### A target formation energy among crystals that contain caesium

Goal: among 15 crystals that contain caesium, find one whose formation energy is −1.718 eV/atom within 0.080 eV/atom. Method: PBEsol calculations in CP2K 2026.2, one candidate after another. Before choosing, we collect what is already known. Earlier calculations provide the mean nearest-neighbour distance for each candidate:

\begin{tabular}{lrr}
\hline
candidate & structure & mean nearest-neighbour distance (Å) \\
\hline
Cs2TeBr5Cl & I4mm & 2.95 \\
Cs4ZrGeCl12 & R-3m & 2.68 \\
CsGaTeSe & Pmm2 & 2.76 \\
CsLiI2 & P-3m1 & 3.27 \\
CsPH2O4 & P2\_1/m & 1.48 \\
Cs4NbGaCl12 & R-3m & 2.60 \\
CsSb & P2\_1/c & 3.36 \\
Cs4GeSnCl12 & R-3m & 2.69 \\
Cs2O & R-3m & 2.86 \\
Cs4HfGeCl12 & R-3m & 2.67 \\
Cs2O & Pnnm & 2.83 \\
Cs4TiGeCl12 & R-3m & 2.63 \\
CsTiI2Cl & P4/mmm & 2.92 \\
CsZnF3 & cubic perovskite & 2.29 \\
CsRbMg2F6 & P4/mmm & 2.24 \\
\hline
\end{tabular}

Earlier results for crystals that contain caesium show that those with a larger mean nearest-neighbour distance mostly have a higher formation energy. This rule guides the choice of the next candidate.

First, Cs2O (R-3m) is calculated. The result is a formation energy of −1.045 eV/atom. This is too high, so the next candidate should have a smaller mean nearest-neighbour distance. We take CsZnF3, whose mean nearest-neighbour distance is 2.29 Å. It gives −2.477 eV/atom. Linear estimate: a mean nearest-neighbour distance of about 2.59 Å. Nearest candidate left: Cs4NbGaCl12, with 2.60 Å. Result: −1.729 eV/atom. The result lies within the tolerance around the target, which makes this crystal the answer to the search.